This search looks through 12 crystals that contain copper for an elastic constant C11 of 150 GPa, within 9 GPa. I ran MACE-MPA-0 calculations in MACE for one candidate after another. From earlier calculations I already have the volume per atom for every candidate, as shown in the following table.

```
candidate           volume per atom (Å³)
TlCuSe2 (P-4m2)                     26.6
Cu4GeP10 (R3m)                      17.3
Fe5Cu3 (I4/mmm)                     12.0
ScGaCu2O4 (P-3m1)                   12.4
TlCuO2 (P-4m2)                      14.7
AlCu2Ru (F-43m)                     12.8
AlCuAg2 (P3m1)                      16.0
La2InCu (P4/mmm)                    27.5
Co2Cu3 (R-3m)                       11.5
KVCu3S4 (P-43m)                     21.3
BaCu2GeO4 (P-3m1)                   16.8
CaCu2SnSe4 (I-42m)                  26.4
```

I guide the choice by a trend seen in earlier results for crystals that contain copper: those with a larger volume per atom mostly have a lower elastic constant C11.

My first calculation was for CaCu2SnSe4. It gave 60 GPa. To bring the value up, I picked KVCu3S4, with a smaller volume per atom (21.3 Å³), and got 70 GPa. Since the value falls short of the target, I took AlCuAg2, whose volume per atom is smaller at 16.0 Å³. The result was 123 GPa. A straight line through the last two results puts the target at a volume per atom of about 13.3 Å³. Of the remaining candidates, AlCu2Ru comes nearest (12.8 Å³), and it gave 208 GPa. By a linear estimate from the last two results, the target corresponds to a volume per atom near 15.0 Å³. The closest candidate left is TlCuO2, at 14.7 Å³. It gave 147 GPa. With this result inside the tolerance, I have found the crystal, after five runs.